This section describes a search for the share of Ge replaced by Si that brings the volume per atom of Ge (diamond) to 23.428 Å³, with a tolerance of 0.100 Å³. All runs use MACE-MPA-0 in MACE 0.3.16. Runs are possible at the following settings only: 0, 37.5, 50, 75 and 100 %.

Starting at 100 %, the first result is 20.430 Å³.

The first run was made at the extreme setting of the range, and the value obtained there was too low. Only settings on one side remain, so 75 % is run next. It gives 21.067 Å³.

The value moved toward the target without reaching it. The setting is therefore advanced further, to 37.5 %, where 22.044 Å³ is obtained.

To continue the change that moved the value toward the target, the next run is placed at 0 %. The result is 23.384 Å³.

This is within the tolerance around the target of 23.428 Å³, and the search is ended after four runs.

For reference, all runs are tabulated below in order of execution.

| share replaced (%) | volume per atom (Å³) |
|---|---|
| 100 | 20.430 |
| 75 | 21.067 |
| 37.5 | 22.044 |
| 0 | 23.384 |